## Density of Rh (fcc) as a function of share of Rh replaced by Ru, and where it meets the target

Using MACE-MPA-0 in MACE, I looked for the share of Rh replaced by Ru that brings the density of Rh (fcc) to 12.00 g/cm³, to within 0.01 g/cm³. Keep in mind that we can run it at 0, 25, 50, 75 and 100 %, and at no other setting.

At 50 %, the first calculation gave 12.05 g/cm³. This is above the target, but a single run doesn't show which way to move. A second run at 0 % gave 12.08 g/cm³. That went the wrong way. The next setting was 75 %, on the other side, and it gave 12.00 g/cm³. This result is close enough to 12.00 g/cm³, so no further runs are needed. The search took three runs in total.